**Screening crystals of space group Imm2 by mean nearest-neighbour distance**

Which of 14 crystals of space group Imm2 has a mean nearest-neighbour distance of 2.4818 Å, within 0.0200 Å? We calculate the mean nearest-neighbour distance for one candidate at a time, with MACE-MPA-0 in MACE.

The mean atomic mass of every candidate is already known:

\begin{tabular}{lr}
\hline
candidate & mean atomic mass (u) \\
\hline
ZrNbVN3 & 46 \\
Zn6CdO7 & 44 \\
CdHg2S3 & 102 \\
Zn3SO2 & 43 \\
ZnAl2Ga2CdO8 & 36 \\
Hf2Al3C2N3 & 50 \\
Lu2Al2SiGe & 84 \\
BaSrTi2O6 & 42 \\
Hf2SiC & 99 \\
Nb2Sn2Pb4O13 & 70 \\
KLi2AuO2 & 47 \\
Al3Sb2P & 59 \\
Nb2AsP & 73 \\
AlGa3InSb5 & 96 \\
\hline
\end{tabular}

In earlier results for crystals of space group Imm2, the mean nearest-neighbour distance mostly rises with the mean atomic mass, so a higher mean atomic mass points to a larger mean nearest-neighbour distance. This guides our choice.

1. The calculation for ZnAl2Ga2CdO8, the first candidate, gives 1.9674 Å.
2. That is too low, so the next crystal should have a higher mean atomic mass: Lu2Al2SiGe, with 84 u. It gives 2.6114 Å.
3. The last two results give a linear estimate of about 74 u for the mean atomic mass. Of the remaining crystals, Nb2AsP, at 73 u, is nearest, and it gives 2.5494 Å.
4. A linear estimate from the last two results points to a mean atomic mass near 61 u. The closest remaining candidate is Al3Sb2P, at 59 u, which gives 2.4782 Å.

So this is the crystal we wanted, found after four runs.